### Which share of Al replaced by Ga gives AlInAsP (R3m) the wanted lattice parameter a

Calculations with PBEsol in VASP 6.6.1 serve to determine the share of Al replaced by Ga at which AlInAsP (R3m) reaches a lattice parameter a of 7.0499 Å, within 0.0005 Å. The accessible settings are limited to 0, 33.3, 66.7 and 100 %, and no intermediate values can be run.

The search starts at 33.3 %, which gives 7.0534 Å.

Too high so far. With only one run the direction is unknown, so 66.7 % is tried next and gives 7.0498 Å.

That result lies within the tolerance, so the search stops here after two runs.

For exactly 7.0499 Å, interpolation between runs gives about 65.8 %.